At which pressure the electronic permittivity of LaLuO3 (P3m1) comes to 4.493, within 0.007, is settled here by calculations with PBE in VASP. Only the settings 0, 4, 8 and 16 GPa were available for the runs.

A first run is made at 16 GPa and gives 4.641. A value that is too high at an end of the range leaves just one direction to go. So the search moves to 4 GPa. This run gives 4.538.

Linear estimation from the last two runs gives about −1.2 GPa. Of the available settings, 0 GPa lies nearest, and it yields 4.498. This is within the tolerance, so the search ends here.